The aim here is to find the strain along [110] under uniaxial stress at which ZrHfO4 (P-4m2) has a volume per atom of 11.66 Å³, give or take 0.01 Å³. Each run uses PET-OMat-S in UPET 0.3.1. Runs can be done only at 0, +1.2, +2.4 and +3.6 %, and at no other settings.

The first run, at 0 %, gives 11.40 Å³.
The current value is too low. It is known that stretching a crystal usually gives it more volume, so +2.4 % is the sensible next setting. It gives 11.57 Å³.
Drawing a straight line through the last two results puts the target near +3.7 %. We run the nearest available setting, +3.6 %, and get 11.66 Å³.
Close enough to 11.66 Å³, so no further runs are needed.